The aim was to find the biaxial strain in the (11-20) plane that brings the band gap of ScZnInO4 (R3m) to 1.701 eV, within 0.007 eV. The calculations used PBE in CP2K. Structural relaxation was carried out earlier with a separate method, PBEsol. Only the settings -1.6, -0.8, 0, +0.8 and +1.6 % can be computed.

The initial run at 0 % resulted in 1.823 eV. The value was too high, but one run cannot show the direction. We therefore ran a second calculation at +0.8 % and obtained 1.761 eV. A straight line through the last two runs reaches the target at about +1.57 %. The nearest available setting is +1.6 %, which gave 1.700 eV. This meets the tolerance. In total, the search required three runs.